The question is which of 16 crystals that contain silicon has a formation energy of −2.375 eV/atom, within 0.100 eV/atom. I calculated candidates one at a time using r2SCAN+rVV10 in the unnamed code. I collected the mean nearest-neighbour distance of the candidates from earlier calculations in this table:

| candidate | structure | mean nearest-neighbour distance (Å) |
|---|---|---|
| Si2Pb3C | I-4m2 | 2.519 |
| Si3SnO8 | P3m1 | 1.625 |
| Si3GeSnC3 | P3m1 | 1.991 |
| CoNiSi4 | R-3m | 2.287 |
| In2CdSiO6 | P-6m2 | 1.929 |
| ZrPtSi2Ge2 | C2 | 2.613 |
| Ta2Co4Si3Ge | Amm2 | 2.308 |
| TaPdSi | P-62m | 2.494 |
| CoNiPdWSi8 | R3m | 2.347 |
| Ni3PdSi4 | Pm | 2.295 |
| SiSn2PbO8 | Cmmm | 1.919 |
| Si3GeSn4O16 | Immm | 1.842 |
| ZrSi6C7 | R3m | 1.907 |
| Co3Si4Ge | R3 | 2.345 |
| HfSiC2 | Cm | 1.960 |
| Ni3PtSi4 | Pm | 2.296 |

The choice follows a trend seen earlier among crystals that contain silicon, where a larger mean nearest-neighbour distance mostly goes with a higher formation energy. For HfSiC2, the first one I calculated, the formation energy is −0.203 eV/atom. To bring the value down I chose Si3SnO8, with a smaller mean nearest-neighbour distance (1.625 Å). It gives −2.525 eV/atom. Since the result is below the target, I picked Si3GeSn4O16, with a larger mean nearest-neighbour distance of 1.842 Å. Its result is −2.206 eV/atom. After three runs, the search ends without a match. Going by the results so far and the rule I used to pick candidates, the crystal I am after should have a mean nearest-neighbour distance between 1.625 Å and 1.842 Å, but none of the untried candidates falls in that range. The closest I got was Si3SnO8, at −2.525 eV/atom.